Using GFN1-xTB in tblite 0.8.0, I searched for the biaxial strain in the (100) plane that brings the density of B3PN2 (Imm2) to 3.10 g/cm³, within 0.01 g/cm³. Runs can be done at 0, +1.2, +2.4 and +3.6 % and at no other setting.

My first run was at +1.2 %. It gave 3.19 g/cm³. The current value is too high. Stretching a crystal usually lowers its density, so I chose +3.6 % as the next setting. It gave 3.06 g/cm³. The last two runs put the target at about +2.9 % on a straight line. At +2.4 %, the nearest available setting, I got 3.12 g/cm³. No setting met the tolerance. The target of 3.10 g/cm³ lies between the results for +2.4 % and +3.6 %, which are neighbouring settings, but neither result is close enough. The closer of the two is +2.4 %, at 3.12 g/cm³. A straight line between the two results reaches the target at about +2.8 %.